**Finding the biaxial strain in the (001) plane at which HfO2 (rutile) reaches a set strain normal to the plane**

Goal: the biaxial strain in the (001) plane at which the strain normal to the plane of HfO2 (rutile) reaches 0.844 %, within 0.200 %. Calculations use PBE in Quantum ESPRESSO 7.5. Calculations can be done for -3, -1.5, +1.5 and +3 % and for no other settings.

First setting -3 %. The value comes out as 2.060 %. The result is too high. From physics, a crystal that is stretched in a plane usually gets thinner across it. That points to +1.5 % as the next setting. +1.5 % gives -0.867 %. Drawing a straight line through the two latest runs points to about -1.1 %. So the next run is at -1.5 %, which gives 0.979 %. This lies within the tolerance. The search ends.